**Selecting crystals of space group Pnma that contain silicon by lattice parameter c**

Goal: find, among 15 crystals of space group Pnma that contain silicon, a crystal whose lattice parameter c is within 0.100 Å of 6.022 Å. The lattice parameter c of each candidate is calculated separately with LDA in GPAW 26.7.0. The mean atomic mass of each candidate is known in advance:

| candidate | mean atomic mass (u) |
|---|---|
| ZrPtSi | 104.8 |
| PtSi | 111.6 |
| HfFeSi | 87.5 |
| ScCoSi | 44.0 |
| HfRuSi | 102.5 |
| HfSi | 103.3 |
| TaPtSi | 134.7 |
| TiSi | 38.0 |
| HfPtSi | 133.9 |
| NiSi | 43.4 |
| TiPtSi | 90.3 |
| HfPdSi | 104.3 |
| ZrSi | 59.7 |
| PdSi | 67.3 |
| MgSiO3 | 20.1 |

Among crystals of space group Pnma that contain silicon, a higher mean atomic mass has mostly gone with a larger lattice parameter c in earlier results, and the search uses this as a guide. The search begins with MgSiO3, which gives 4.753 Å. The result falls short of the target. Moving to a higher mean atomic mass, we take PdSi (67.3 u), which gives 6.020 Å. The search therefore ends: this is the crystal sought.